### A target minimum direct gap among crystals of four elements

Which of these 14 crystals of four elements has a minimum direct gap of 2.509 eV, give or take 0.100 eV? We go through them one by one, computing the minimum direct gap with r2SCAN in VASP 6.6.1.

From earlier calculations we already know the formation energy of each candidate, which is listed here:

| candidate | formation energy (eV/atom) |
|---|---|
| NaLaCo4O8 (F-43m) | -1.749 |
| ZnIn4CdO8 (F-43m) | -1.740 |
| BaTa2Bi2O9 (I4/mmm) | -2.589 |
| Na2YSe2F (Cmmm) | -2.159 |
| BaHf2SnO6 (Pmm2) | -3.246 |
| Ga4SbAsP2 (I-42m) | -0.386 |
| Mg3Pb5SeS7 (R3m) | -0.971 |
| Ga6Sb2AsP3 (C2) | -0.352 |
| Li3ScCl4F2 (I4/mmm) | -2.580 |
| Mg2Zn4Se3S3 (P3m1) | -1.087 |
| Sc2AlInN4 (P2/m) | -1.341 |
| MgCdHgSe3 (P3m1) | -0.812 |
| KLaGeO4 (P4/nmm) | -2.566 |
| K2GeSnBr6 (Pm) | -1.346 |

Earlier results for crystals of four elements show that a higher formation energy mostly goes with a smaller minimum direct gap, and we use that to pick the next candidate.

The first candidate is MgCdHgSe3, with a minimum direct gap of 0.646 eV.

The value is too low. The next choice is therefore Na2YSe2F, which has a lower formation energy of -2.159 eV/atom, and its result is 2.042 eV.

The linear estimate from the last two results is a formation energy of about -2.610 eV/atom. Of those left, BaTa2Bi2O9 is nearest, with -2.589 eV/atom, and it comes out at 2.929 eV.

Following a straight line through the last two results lands at a formation energy near -2.385 eV/atom. KLaGeO4, at -2.566 eV/atom, is the nearest remaining match, and it gives 2.516 eV.

With that result, close to 2.509 eV, this crystal is the one the search was looking for.